The change in volume per atom of 13 bismuth-doped crystals is computed candidate by candidate at the PBE level in VASP 6.6.1 until a value of 3.9 % within 0.2 % is obtained.

For each candidate, the distance to the site's neighbours obtained in earlier calculations is summarised in the table below.

<table>
<tr><th>candidate</th><th>crystal structure</th><th>defect</th><th>mean distance to neighbours (Å)</th></tr>
<tr><td>SrLi2HfGe2</td><td>P-62m</td><td>Bi-doped, cell of 36 atoms</td><td>2.797</td></tr>
<tr><td>MgCdS2</td><td>R3m</td><td>Bi-doped, cell of 28 atoms</td><td>2.826</td></tr>
<tr><td>Si2GeO6</td><td>C2</td><td>Bi-doped, cell of 36 atoms</td><td>2.108</td></tr>
<tr><td>NiO</td><td>R-3m</td><td>Bi-doped, −3% biaxial strain in the (0001) plane, cell of 28 atoms</td><td>2.318</td></tr>
<tr><td>PtTeSe</td><td>P3m1</td><td>Bi-doped, cell of 27 atoms</td><td>2.791</td></tr>
<tr><td>Sn3Te2S</td><td>P-3m1</td><td>Bi-doped, cell of 24 atoms</td><td>3.198</td></tr>
<tr><td>CdSnP2</td><td>R3m</td><td>Bi-doped, cell of 28 atoms</td><td>2.792</td></tr>
<tr><td>SiGe3O8</td><td>Pmmm</td><td>Bi-doped, cell of 36 atoms</td><td>2.111</td></tr>
<tr><td>SiSn3O8</td><td>Cmmm</td><td>Bi-doped, cell of 24 atoms</td><td>2.200</td></tr>
<tr><td>ZrHfO4</td><td>P-4m2</td><td>Bi-doped, cell of 24 atoms</td><td>2.219</td></tr>
<tr><td>GeSn3O8</td><td>Pmmm</td><td>Bi-doped, cell of 24 atoms</td><td>2.183</td></tr>
<tr><td>Au2S</td><td>Pn-3m</td><td>Bi-doped, cell of 24 atoms</td><td>2.667</td></tr>
<tr><td>Cu2Sb</td><td>P4/nmm</td><td>Bi-doped, cell of 24 atoms</td><td>2.862</td></tr>
</table>

Among bismuth-doped crystals, a smaller change in volume per atom has mostly been found together with a larger distance to the site's neighbours in earlier work. The selection is guided accordingly. The first candidate, Bi-doped SrLi2HfGe2, yields a change in volume per atom of 1.3 %. As the result is too low, Bi-doped ZrHfO4 is calculated next, its distance to the site's neighbours of 2.219 Å being smaller. It yields 3.1 %. The result lies below the target, and the next candidate is therefore Bi-doped Si2GeO6, whose distance to the site's neighbours is smaller at 2.108 Å. A value of 3.8 % is obtained. With this value, the target of 3.9 % is reached, and this crystal was taken as the answer after three runs.